**Searching among crystals that contain antimony for a given minimum direct gap**

In this exercise, the minimum direct gap of 10 crystals that contain antimony is calculated candidate by candidate with LDA in SIESTA, until one is found at 0.739 eV within 0.020 eV. It should be mentioned that the crystal structures had been relaxed with rVV10 before these values were calculated.

The mean atomic mass of each candidate is already known and is listed below.

| candidate | mean atomic mass (u) |
|---|---|
| ScGe2SbTe5 (P3m1) | 106 |
| ScBiSb2Te6 (Cm) | 126 |
| GeSb2Te2S2 (R3m) | 91 |
| GeBi2Sb2Te7 (P3m1) | 136 |
| InGe2SbS5 (P3m1) | 60 |
| GeSnSb4Te8 (R-3m) | 121 |
| ScGe2SbS5 (P3m1) | 52 |
| GeBi2Sb2S7 (P3m1) | 80 |
| GeSnSb4S8 (R-3m) | 67 |
| GeBiSbTe4 (R-3m) | 131 |

For crystals that contain antimony, earlier results indicate that the minimum direct gap is mostly smaller where the mean atomic mass is higher. The choice of candidate is guided accordingly. Starting with ScGe2SbS5, we obtain 0.860 eV. The value lies above the target, which points to a crystal with a higher mean atomic mass. For GeSnSb4S8, with 67 u, the result is 0.357 eV. A linear estimate from the last two results places the target near a mean atomic mass of 56 u. The closest remaining candidate is InGe2SbS5, with 60 u. It yields 0.741 eV. The value is within the tolerance of the target, and this crystal is the one sought.